Among 11 crystals that contain zinc, we seek one with a mean nearest-neighbour distance of 2.585 Å (within 0.050 Å). Candidates are calculated singly, with PET-MAD-S 1.6 in UPET 0.3.1, until one meets this. The table below gives the mean atomic mass of each candidate, which is known in advance.

| candidate | mean atomic mass (u) |
|---|---|
| LaZn (CsCl type) | 102 |
| MgZn3Te2Se2 (P3m1) | 79 |
| ZnCd2Br4F2 (P4/mmm) | 72 |
| Mg2Zn2TeSeS2 (Pm) | 56 |
| Ba2ZnWS6 (Fm-3m) | 72 |
| Zn2Sn2Te3Se (Cm) | 104 |
| K2ZnCdBi2 (P-6m2) | 112 |
| Zn3Pt3Sn2 (Pmm2) | 127 |
| MgZn4O5 (I-4m2) | 37 |
| Mg5ZnO6 (P31m) | 24 |
| Ti3Zn2W (P4/mmm) | 76 |

Among crystals that contain zinc, a higher mean atomic mass has mostly gone together with a larger mean nearest-neighbour distance in earlier results, and this is used to choose among the candidates. Starting with ZnCd2Br4F2, we obtain a mean nearest-neighbour distance of 2.343 Å. The result is below the target. We therefore move to a higher mean atomic mass and take MgZn3Te2Se2 (79 u), which gives 2.546 Å. This crystal meets the requirement, and the search is complete.